# Screening crystals of space group Fd-3m by formation energy

For 15 crystals of space group Fd-3m, PBEsol calculations in VASP determine the formation energy one crystal at a time until one matches -3.2793 eV/atom within 0.1000 eV/atom. From earlier calculations, the mean nearest-neighbour distance of every candidate is known:

```
candidate,mean nearest-neighbour distance (Å)
NiPd,2.62
FeNi,2.48
Ni3O4,1.89
Lu2Si2O7,1.88
Nd2Zr2O7,2.14
CsW2S6,2.52
AuPb4,2.70
FeCo,2.46
Ru3O4,2.01
La2Ti2O7,2.05
CsAlO2,2.16
AgSbO3,2.10
Hf3N4,2.10
Nb2CN,2.19
Ti2C,2.09
```

For crystals of space group Fd-3m, earlier results link a larger mean nearest-neighbour distance to a higher formation energy in most cases, and the choice of the next candidate follows this trend.

We start with NiPd, whose formation energy comes out as 0.0790 eV/atom. Since the value is too high, we move to a smaller mean nearest-neighbour distance and calculate Ru3O4 (2.01 Å), which yields -0.4613 eV/atom. To bring the value down, the next candidate is Lu2Si2O7, with a smaller mean nearest-neighbour distance of 1.88 Å. It gives -3.2420 eV/atom. With this result inside the tolerance, the search is complete.